## Screening crystals that contain tellurium by density

The search looks among 12 crystals that contain tellurium for one with a density of 7.9 g/cm³ ± 0.1 g/cm³. Candidates are calculated one by one with LDA in CP2K.

Already available is the mean atomic mass of every candidate, as shown below.

| candidate | structure | mean atomic mass (u) |
|---|---|---|
| Zn2TeSe | Cm | 84 |
| Sn4Pb6Te6Se3S | C2 | 138 |
| Ga2Tl2Te3Se | Fmm2 | 126 |
| Ge2Bi2Te5 | R3m | 133 |
| Zn3HgTe3S | Pmm2 | 101 |
| ScSbTe2S | R3m | 91 |
| Bi2Te3 | R3m | 160 |
| ZrTe3 | P2_1/m | 119 |
| Ge2TeSe | R-3m | 88 |
| Ga2HgTe4 | I-4 | 121 |
| Sn2TeSe | R-3m | 111 |
| HgCdTe2 | P4/mmm | 142 |

Among crystals that contain tellurium, a higher mean atomic mass has mostly gone with a higher density in earlier results, and the search uses this as a guide. Candidate 1, Ge2Bi2Te5, yields 7.3 g/cm³. That is too low, so a crystal with a higher mean atomic mass comes next: HgCdTe2, with a mean atomic mass of 142 u. It gives 8.8 g/cm³. The last two results, on a straight line, place the target near a mean atomic mass of 137 u. We take Sn4Pb6Te6Se3S, the closest of the rest at 138 u, and obtain 7.8 g/cm³. The search therefore ends: this is the crystal sought.